The search ran over 11 films with (100) faces, looking for an electron affinity of 3.2 eV within 0.1 eV. Candidates were calculated one after another with PBE+D3 in GPAW. All the crystal structures had been relaxed beforehand with PBE, and those were the structures the calculations used. From earlier calculations we already had the band gap of each candidate, listed below.

```
candidate,crystal structure,film,band gap (eV)
Ga2InAsP2(100),–,"8 Å, As at the surface",1.3
Ga3As2P(100),Imm2,4.0 Å,1.7
Ga2O3(100),C2/m,12.1 Å,2.0
ZnSnO3(100),C2/m,10.4 Å,1.6
BeO(100),P4_2/mnm,11.6 Å,5.7
SiO2(100),rutile,8.5 Å,4.6
CdSnO3(100),C2/m,17.4 Å,0.8
MgH2(100),rutile,13.5 Å,3.4
Ga4In2AsP4N(100),–,"8 Å, N at the surface",1.0
InCuSe2(100),Pmn2_1,4.1 Å,0.6
Ga4In2SbAsP4(100),–,"8 Å, Sb at the surface",1.2
```

Earlier work on films with (100) faces had shown that a larger band gap mostly meant a smaller electron affinity, so we chose accordingly.

The search began with BeO(100), at 1.1 eV. That was too low, so the next crystal had a smaller band gap. It was MgH2(100), with 3.4 eV, and it gave 2.7 eV. The value was too low. Next came Ga2O3(100), a crystal with a smaller band gap (2.0 eV), and it gave 5.0 eV. Here is how this one ended. We were aiming for 3.2 eV, and by then the results and the search rule had narrowed the band gap to the range from 2.0 eV to 3.4 eV. None of the candidates still untried fell inside it, so the search stopped. The closest value came from MgH2(100), with 2.7 eV.